**Selecting from films that contain tin by electron affinity**

To find an electron affinity of 3.610 eV within 0.060 eV among 13 films that contain tin, candidates are calculated one at a time with PBE in VASP 6.6.1. The structures had been relaxed with PBEsol before these calculations. Previously calculated band gaps of the candidates are given in the table below.

| candidate | crystal structure | film | band gap (eV) |
|---|---|---|---|
| GeSnTeS(11-20) | R3m | 6.2 Å | 0.375 |
| SnC(11-20) | wurtzite | 10.7 Å, H-capped | 1.955 |
| Ge2SnS3(11-20) | P3m1 | 7.7 Å | 0.898 |
| SiGe4Sn(100) | Imm2 | 6.1 Å, H-capped | 1.065 |
| Ge3Sn2Te3Se2(010) | Cm | 4.2 Å | 0.505 |
| Ge3Sn3Te3SeS2(010) | Cm | 18.6 Å | 0.525 |
| Si2Ge3Sn(010) | Imm2 | 12.1 Å, H-capped | 0.610 |
| Ge2SnC3(010) | Imm2 | 20.0 Å, H-capped | 1.536 |
| GeSnSb2Te5(010) | Cm | 12.2 Å | 0.497 |
| GeSnSeS(11-20) | R3m | 8.0 Å | 0.792 |
| Ge2SnTe2Se(11-20) | P3m1 | 8.4 Å | 0.526 |
| TiSnSe4(110) | Imma | 10.4 Å | 0.493 |
| Ge2Sn(11-20) | P3m1 | 6.3 Å, H-capped | 0.998 |

Since earlier results for films that contain tin show that a larger band gap mostly goes with a smaller electron affinity, the choice follows this trend.

1. The search begins with Ge2SnC3(010), with an electron affinity of 2.698 eV.
2. This is too low, so a crystal with a smaller band gap follows: Ge2SnS3(11-20) (0.898 eV), which gives 3.799 eV.
3. Linearly, the last two results point to a band gap of about 1.008 eV. Among the remaining candidates, Ge2Sn(11-20) (0.998 eV) is closest. It gives 3.594 eV.

The search therefore ends here, with this crystal as the one sought.